# Finding the shear strain between [001] and [100] that gives Sc2AlN3 (Immm) a chosen maximum zone-centre phonon frequency without LO shift

Suppose we want the maximum zone-centre phonon frequency without LO shift of Sc2AlN3 (Immm) to be 627 cm⁻¹, within 1 cm⁻¹. At which shear strain between [001] and [100] does this happen? We find out through calculations with PBEsol, run in VASP. Only 0, +2.25, +4.5 and +6.75 % are available as settings for the runs, and any answer must be chosen from among them.

The first run is made at +2.25 % and gives a value of 631 cm⁻¹.
This is too high, but from a single run we cannot yet tell which way to go, so we make a second run at +6.75 %. It gives 676 cm⁻¹.
That change moved the value away from the target. We therefore turn around and try 0 %, which gives 624 cm⁻¹.
Since 0 % and +2.25 % are neighbours and the target 627 cm⁻¹ lies between their results, there is nothing left to try, and neither result is close enough. The best we can offer is 0 %, with 624 cm⁻¹. A straight line through the two results reaches the target at roughly +1.0 %.